This section describes a search among 16 crystals that contain aluminium for a degree of spin polarisation near the Fermi level of 29.48 %, allowing 4.00 %. Candidates are calculated one at a time with PBEsol in SIESTA. As a starting point, earlier calculations supply the volume per atom of each candidate, summarised below.

<table>
<tr><th>candidate</th><th>structure</th><th>volume per atom (Å³)</th></tr>
<tr><td>VAl2Ge</td><td>P4/mmm</td><td>14.77</td></tr>
<tr><td>AlCoRu</td><td>I4mm</td><td>12.47</td></tr>
<tr><td>AlCoAg2</td><td>R-3m</td><td>15.00</td></tr>
<tr><td>MnAlCu2</td><td>Heusler</td><td>12.58</td></tr>
<tr><td>AlCoCu</td><td>half-Heusler</td><td>13.75</td></tr>
<tr><td>AlRuN2</td><td>P-4m2</td><td>10.84</td></tr>
<tr><td>Al4CoNi2Ag</td><td>Pmmm</td><td>12.73</td></tr>
<tr><td>AlCoCu2</td><td>R-3m</td><td>11.99</td></tr>
<tr><td>Al2RuBiO6</td><td>R3</td><td>10.52</td></tr>
<tr><td>ScAl2RuO6</td><td>R3</td><td>9.79</td></tr>
<tr><td>Mn3AlC</td><td>Pm-3m</td><td>10.73</td></tr>
<tr><td>Mn6AlBSb</td><td>P-6</td><td>12.11</td></tr>
<tr><td>AlCo4Ge3</td><td>R3</td><td>11.96</td></tr>
<tr><td>MnAlAu2</td><td>Heusler</td><td>15.78</td></tr>
<tr><td>Sr2MnAlO6</td><td>P4/mmm</td><td>10.79</td></tr>
<tr><td>VAlSe2O2</td><td>Cmmm</td><td>14.41</td></tr>
</table>

Among crystals that contain aluminium, a larger volume per atom mostly goes with a lower degree of spin polarisation near the Fermi level, as earlier results show. This tells us which candidates to try first. Starting with AlCoRu, we obtain a degree of spin polarisation near the Fermi level of 12.60 %. We are below the target, so a crystal with a smaller volume per atom comes next. For AlCo4Ge3, with 11.96 Å³, the value is 50.82 %. A linear estimate based on the last two points places the target at a volume per atom of roughly 12.24 Å³. We therefore calculate Mn6AlBSb, whose volume per atom of 12.11 Å³ is closest, and obtain 31.65 %. Since the result falls within the tolerance, the search ends with this crystal.